## Identification of a crystal with a given volume per atom among crystals that contain oxygen

The aim is to identify, among 11 crystals that contain oxygen, a crystal with a volume per atom within 0.20 Å³ of 13.09 Å³. The volume per atom is obtained with N12 in VASP for a single candidate at a time.

As a guide, the table below gives the mean atomic mass, which is known for every candidate:

```
candidate          mean atomic mass (u)
SrO (zinc blende)                    52
SrTiO3 (I4/mcm)                      37
MgTiO3 (R3c)                         24
Ca3V2O8 (C2/m)                       27
SrSnO3 (I4/mcm)                      51
BaTiO3 (R3m)                         47
Ca3Nb2O8 (C2/m)                      33
HfTiZn2O6 (R3)                       45
BaPdO3 (P6_3/mmc)                    58
SrRu2O6 (P-31m)                      43
ZrTiZn2O6 (R3)                       37
```

The selection is guided by a trend found earlier for crystals that contain oxygen: those with a higher mean atomic mass tend to have a larger volume per atom. BaTiO3 is calculated first and gives 12.76 Å³. This is too low, so a crystal with a higher mean atomic mass is taken next: SrSnO3, whose mean atomic mass is 51 u. It gives 13.11 Å³. This value agrees with the target of 13.09 Å³ within the tolerance, so this crystal is the one sought.